Elastic constant C33 of TaVC2 (P-6) as a function of share of Ta replaced by Nb

The aim is to find the share of Ta replaced by Nb at which the elastic constant C33 of TaVC2 (P-6) equals 565.7 GPa to within 1.0 GPa. Calculations were performed with PET-OMAD-S in UPET. The computed settings are restricted to 0, 33.3, 66.7 and 100 %.

Starting at 33.3 %, the calculation gives 572.4 GPa.
As the value is above the target and its dependence on the setting is not yet known, a further run was made at 100 %, yielding 556.5 GPa.
The last two results, connected by a straight line, meet the target at about 61 %. At 66.7 %, the closest available setting, the result is 566.2 GPa.
With this result inside the tolerance, the search is complete. It required three runs.